A density of 1.89 g/cm³, within 0.10 g/cm³, is looked for among 9 crystals of space group R-3m. Candidates are calculated singly with BLYP+D3(BJ) in SIESTA.

For each candidate, the mean atomic mass is known beforehand. These values are listed here.

```
candidate  mean atomic mass (u)
KN3                        20.3
NaN3                       16.3
Ba2PI                     108.1
Ca2PI                      59.5
Sr2PI                      83.3
MgCl2                      31.7
LiN3                       12.2
CuAg7O4                    73.6
Mg2PI                      51.6
```

Among crystals of space group R-3m, a higher mean atomic mass has mostly been found together with a higher density in earlier results. The choice of the next candidate was guided by this.

The search is started with Ba2PI. Its density is found to be 4.52 g/cm³.

The result is above the target. Ca2PI, whose mean atomic mass is lower (59.5 u), is calculated next, and 3.51 g/cm³ is obtained.

The value lies above the target, and a candidate with a lower mean atomic mass is taken: MgCl2 (31.7 u), which gives 2.43 g/cm³.

The linear estimate from the last two results is a mean atomic mass of about 17.8 u. The remaining candidate nearest to that is NaN3, at 16.3 u, and it gave 1.90 g/cm³.

This crystal matches the target of 1.89 g/cm³ within the tolerance and is taken as the result of the search.